Task: find the biaxial strain in the (0001) plane that brings the minimum direct gap of LuY3O6 (R3) to 3.9 eV. The result may deviate by 0.1 eV. We compute with MS2 in VASP. The structures used here come from a relaxation with PBE. The search is limited to the settings 0, +1.2, +2.4 and +3.6 %.

The first run is at 0 %. It gives 4.6 eV. An extreme setting was tried first. The value there is too high. Only one direction is left open. Setting +1.2 % is run next. It yields 4.4 eV. From the last two runs, a straight line gives about +4.2 %. We take +3.6 %, the nearest setting. It returns 3.9 eV. That lies within the tolerance. The search took three runs.